Finding the thickness of a film with (110) faces that sets the ionisation energy of GaAs (zinc blende)

Question: at which thickness of a film with (110) faces does the ionisation energy of GaAs (zinc blende) reach 4.88 eV, within 0.01 eV? We answer this with PBE calculations in Quantum ESPRESSO. Runs are only possible at 4.1, 8.2, 12.2 and 16.3 Å.

We start at 12.2 Å. The result is 4.90 eV. The result lies above the target. A second run at 16.3 Å should show the direction. It gives 4.88 eV. This value is close enough to the target of 4.88 eV. The search took two runs.